### On the biaxial strain in the (010) plane at which BaZrS3 (Pnma) attains a set band gap

The biaxial strain in the (010) plane is to be found at which BaZrS3 (Pnma) has a band gap of 0.614 eV, within 0.010 eV. Calculations are done with PBEsol in SIESTA. The available settings are limited to -3, -1.5, 0, +1.5 and +3 %.

The first run is made at +3 %. Result: 0.896 eV. An extreme setting was used first and produced a result above the target. Only one side of the range is left to search. +1.5 % gave 0.890 eV. The direction was right, the step too short. The next run, at 0 %, gives 0.861 eV. Progress was made in the right direction, but more is needed. A run at -1.5 % gives 0.770 eV. The last two runs, joined by a straight line, point to about -4.1 %. At -3 %, the nearest available, 0.610 eV is obtained. This is within the tolerance of the target, and the search ends.